The target is a band gap of 3.469 eV, with a tolerance of 0.200 eV, among 12 crystals of space group I-42m. Each candidate is calculated separately with PBE in the unnamed code.

Earlier calculations give the formation energy for every candidate, listed below.

```
candidate,formation energy (eV/atom)
Zr3HfSe8,-1.08
Zr3TiO8,-3.30
CdAg2GeSe4,-0.31
SrNb2PbO6,-2.40
CdCu2GeSe4,-0.34
Hf3SnO8,-2.93
LuYAl2O6,-3.21
HfTi3S8,-1.08
Li2CdGeSe4,-0.77
Zr3HfS8,-1.35
CdAu2GeSe4,-0.20
BaCaHf2O6,-3.29
```

Among crystals of space group I-42m, a higher formation energy has mostly gone with a smaller band gap in earlier results, so the next candidate is chosen accordingly. The first candidate is Zr3HfSe8, with a band gap of 0.567 eV. The result is below the target, so I moved to a crystal with a lower formation energy, namely LuYAl2O6 at -3.21 eV/atom. It gives 3.855 eV. A linear estimate from the last two points places the target near a formation energy of -2.96 eV/atom. The nearest candidate left is Hf3SnO8 (-2.93 eV/atom), which gives 3.596 eV. That result is within the tolerance of the target, so this is the crystal the search was after.